### Selecting from films with (10-10) faces on the basis of surface energy

This study searches 14 films with (10-10) faces for a surface energy of 2.10 J/m² within 0.02 J/m². Each candidate is evaluated in turn with Stillinger-Weber as implemented in LAMMPS. Earlier calculations provide the mean nearest-neighbour distance for every candidate, as summarised in the following table.

\begin{tabular}{lrrr}
\hline
candidate & crystal structure & film & mean nearest-neighbour distance (Å) \\
\hline
ZnTe(10-10) & wurtzite & 11.3 Å & 2.64 \\
Zn2SeS(10-10) & P6\_3mc & 10.3 Å & 2.38 \\
CdS(10-10) & wurtzite & 14.5 Å & 2.53 \\
Zn2CdHg3Se3S3(10-10) & P31m & 6.2 Å & 2.45 \\
CdSe(10-10) & wurtzite & 15.2 Å & 2.62 \\
GaN(10-10) & wurtzite & 11.0 Å & 1.95 \\
HgS(10-10) & wurtzite & 14.4 Å & 2.54 \\
ZnS(10-10) & wurtzite & 16.7 Å & 2.34 \\
Zn3Se2S(10-10) & P6\_3mc & 10.3 Å & 2.40 \\
Cd6TeSe2S3(10-10) & P31m & 6.5 Å & 2.56 \\
CdTe(10-10) & wurtzite & 16.2 Å & 2.82 \\
ZnSe(10-10) & wurtzite & 10.5 Å & 2.45 \\
HgSe(10-10) & wurtzite & 15.1 Å & 2.63 \\
Zn3Cd3TeSe3S2(10-10) & P31m & 18.9 Å & 2.47 \\
\hline
\end{tabular}

Among films with (10-10) faces, previous calculations show that a larger mean nearest-neighbour distance generally accompanies a lower surface energy. The selection is informed by this correlation. The first candidate, Zn2CdHg3Se3S3(10-10), gives a surface energy of 0.78 J/m². With the value too low, a smaller mean nearest-neighbour distance is sought, and GaN(10-10) (1.95 Å) is selected. It returns 2.09 J/m². This crystal therefore meets the criterion of 2.10 J/m², and the search concludes after two runs.